Using LDA in VASP 6.6.1, the net spin moment per atom is calculated candidate by candidate until one of the 10 crystals that contain calcium comes within 0.020 μB of 0.255 μB. The table below lists the volume per atom of each candidate, taken from earlier calculations.

```json
[
  {"candidate": "SrCaVO4 (I4mm)", "volume per atom (Å³)": 11.9},
  {"candidate": "CaCeCoO4 (Aem2)", "volume per atom (Å³)": 11.3},
  {"candidate": "Ca2TiMnO6 (P4/mmm)", "volume per atom (Å³)": 10.5},
  {"candidate": "CaMn2BiSb (P3m1)", "volume per atom (Å³)": 23.4},
  {"candidate": "CaMnSO2 (P4/mmm)", "volume per atom (Å³)": 12.7},
  {"candidate": "CaMnO3 (cubic perovskite)", "volume per atom (Å³)": 10.0},
  {"candidate": "CaMnO3 (Pnma)", "volume per atom (Å³)": 9.9},
  {"candidate": "CaRu2PbO6 (I-42m)", "volume per atom (Å³)": 11.4},
  {"candidate": "CaCdNi4O8 (F-43m)", "volume per atom (Å³)": 10.6},
  {"candidate": "BaCaVO4 (I4mm)", "volume per atom (Å³)": 13.0}
]
```

Earlier results for crystals that contain calcium show that those with a larger volume per atom mostly have a smaller net spin moment per atom. This guides the choice of candidates.

For CaCeCoO4, the first candidate, the result is 0.000 μB. With the result too low, CaMnO3 (Pnma) follows, having a smaller volume per atom of 9.9 Å³. It gives 0.595 μB. By a linear estimate from the last two results, the target corresponds to a volume per atom of about 10.7 Å³. Among those left, CaCdNi4O8 is nearest with 10.6 Å³. It gives 0.258 μB. Here the search is complete. This is the crystal that matches 0.255 μB.